The aim was to find the biaxial strain in the (010) plane at which AlCu (P-1) attained a mean nearest-neighbour distance of 2.450 Å within 0.001 Å. Calculations were performed with EAM in LAMMPS. Only the settings 0, +0.8, +1.6 and +2.4 % were available for the calculations.

A first calculation was performed at +1.6 % and yielded 2.445 Å.

The value so far was too low, so a second calculation was performed at 0 % to determine the direction. This gave 2.450 Å. This met the target of 2.450 Å within the tolerance, completing the search after two runs.